### Dependence of the electron affinity of PtSe2 (single layer) on biaxial strain in its plane

At which biaxial strain in its plane does the electron affinity of PtSe2 (single layer) come to 4.40 eV, within 0.01 eV? This is determined from PBE calculations carried out in VASP. The available runs are restricted to 0, +1.2, +2.4 and +4.8 %, and no intermediate settings can be computed.

The search begins at 0 %, where the value is 4.35 eV. The search began at an extreme of the available settings. The value obtained there was too low, which leaves only settings on one side. Of these, +1.2 % is taken next and gives 4.40 eV. Since this is within the tolerance, the search terminates here, having required two runs.